Which of 10 crystals of space group Fmm2 reaches a mean nearest-neighbour distance of 2.432 Å, within 0.020 Å? Each candidate is calculated in turn with PET-OMat-S in UPET.

Each candidate's mean atomic mass, known beforehand, is given below.

| candidate | mean atomic mass (u) |
|---|---|
| Y2Sc4GaInN8 | 40.9 |
| Fe3PdB2 | 49.3 |
| Al6Ag2AsP3Te4 | 66.0 |
| Al2Ga5InSb2P6 | 59.2 |
| Co3NiB2 | 42.9 |
| Nb2W4Mo | 145.3 |
| Cu2HgGeTe2S2 | 90.0 |
| Li2Ag2Sn2SbAs3 | 81.4 |
| FeAg2SnS4 | 64.8 |
| Si3C | 24.1 |

Since earlier results for crystals of space group Fmm2 mostly pair a higher mean atomic mass with a larger mean nearest-neighbour distance, the search is steered accordingly.

The first candidate is Si3C, with a mean nearest-neighbour distance of 1.946 Å. The result is too low, which points to a higher mean atomic mass. The next candidate is therefore Cu2HgGeTe2S2, with a mean atomic mass of 90.0 u, and it gives 2.446 Å. The result meets the target of 2.432 Å within the tolerance, so this is the crystal sought.